## Searching among single layers that contain sulfur for a chosen electron affinity

To find a crystal among 9 single layers that contain sulfur whose electron affinity is 4.454 eV, within 0.050 eV, we run PBE calculations in GPAW for one candidate at a time.

The table below lists the band gap of each candidate, taken from earlier calculations.

| candidate | band gap (eV) |
|---|---|
| ZrHfSeS3 | 0.9 |
| Sc2Ge2S5 | 1.0 |
| W3MoS8 | 1.7 |
| ZrSn2SeS5 | 0.8 |
| Zr3HfS8 | 1.2 |
| Zr3TiS8 | 0.7 |
| VReMo2S8 | 1.3 |
| Hf4TeSe3S4 | 0.3 |
| Bi4TeS5 | 1.0 |

The choice is guided by a trend seen in earlier results for single layers that contain sulfur: a larger band gap mostly comes with a smaller electron affinity. Starting with Hf4TeSe3S4, we obtain 5.119 eV. Since the result is too high, we move to ZrSn2SeS5, whose band gap of 0.8 eV is larger. Its result is 5.766 eV. The result for ZrSn2SeS5 moved away from the target, against the rule of thumb, so the band gap is evidently not all that matters. Since the result is too high, we move to W3MoS8, whose band gap of 1.7 eV is larger. Its result is 4.042 eV. The result is too low. Following the rule of thumb, we pick VReMo2S8, which has a smaller band gap of 1.3 eV, and obtain 4.420 eV. This crystal is the one we were looking for, found after four runs.